Aim: find which of 13 crystals of space group P6_3/m has a mean nearest-neighbour distance of 1.8314 Å, within 0.0400 Å. The mean nearest-neighbour distance is calculated with PET-OMAD-S in UPET 0.3.1, one candidate at a time.

Each candidate's mean atomic mass is already available:

```
candidate,mean atomic mass (u)
SiP2O7,20.2
Ga3NO3,38.7
InMo3S3,71.3
Si3Sb4,81.6
Nb3Te4,112.7
Sn3As4,93.7
Si3P4,29.7
Si3N4,20.0
Sn3N4,58.9
TlMo3Te3,125.0
Sn3P4,68.6
Si3As4,54.8
Ba4Ta2O9,70.3
```

Among crystals of space group P6_3/m, a higher mean atomic mass mostly goes with a larger mean nearest-neighbour distance, according to earlier results. We use this to choose the next candidate.

1. Start with Sn3As4. The run gives 2.6406 Å.
2. The result is too high. Next is a crystal with a lower mean atomic mass: SiP2O7, with 20.2 u. It gives 1.5544 Å.
3. A straight line through the last two results puts the target at a mean atomic mass of about 38.9 u. Closest among those left is Ga3NO3 (38.7 u), which gives 1.8560 Å.

This crystal meets the target. The search is complete.